# Screening crystals of space group P-4m2 for a prescribed minimum direct gap

This search goes through 10 crystals of space group P-4m2 to find a minimum direct gap of 2.1 eV within 0.1 eV. The calculations use WC in Quantum ESPRESSO, one candidate at a time. We list the volume per atom of the candidates in the table below. The values are taken from earlier calculations.

| candidate | volume per atom (Å³) |
|---|---|
| ZrHfO4 | 11.037 |
| ZrTiS4 | 18.875 |
| LaNbO4 | 12.409 |
| InAlSb2 | 31.709 |
| GaAlN2 | 10.963 |
| Cd2TeS | 29.383 |
| Cd2TeSe | 31.272 |
| ScNbO4 | 10.405 |
| ZrTiO4 | 10.440 |
| GaAlSb2 | 28.814 |

Earlier results are available for crystals of space group P-4m2. They show that the minimum direct gap mostly falls as the volume per atom rises, so a larger volume per atom points to a smaller minimum direct gap. This guides the selection.

The first candidate is ZrTiO4, with a minimum direct gap of 2.4 eV. This result is too high, so the next candidate should have a larger volume per atom. It is LaNbO4, with a volume per atom of 12.409 Å³, and gives 2.0 eV. The crystal therefore meets the target. No further candidates were examined.